To find the strain along the line at right angles to a shortest lattice vector under uniaxial stress at which GeSb2Te2Se2 (single layer) has a minimum direct gap of 0.618 eV (within 0.005 eV), I did a series of r2SCAN runs with the unnamed plane-wave code. For the geometries, I used structures that had been relaxed with rVV10 beforehand. We can run at -2, -1, 0, +1 and +2 %, but not at anything in between or beyond those.

To begin with I did a run at 0 % and got 0.649 eV.

Too high, then, though from one point there's no telling which way to go. I therefore did a second run at −2 %, which came out at 0.667 eV.

That step went the wrong way, so the next run was at +1 %, on the other side. It gave 0.616 eV.

That falls within the tolerance, so no further runs were needed.